Search over share of As replaced by Sb for a given density of CdSiAs2 (I-42d)

The runs below seek the share of As replaced by Sb at which CdSiAs2 (I-42d) has a density of 5.127 g/cm³, within 0.010 g/cm³. All of them were carried out with HSE06 in VASP. Runs can be carried out at 0, 25, 50, 75 and 100 % and at no other settings.

The search begins at 75 %, where the result is 5.248 g/cm³. The result is too high, but one run cannot show which way the setting should change, so the next calculation is done at 50 %. It gives 5.190 g/cm³. According to a linear estimate based on the last two runs, the target is reached at about 23 %. The nearest available setting is 25 %, where the result is 5.130 g/cm³. The value of 5.130 g/cm³ obtained at 25 % meets the target, so the search stops here after three runs.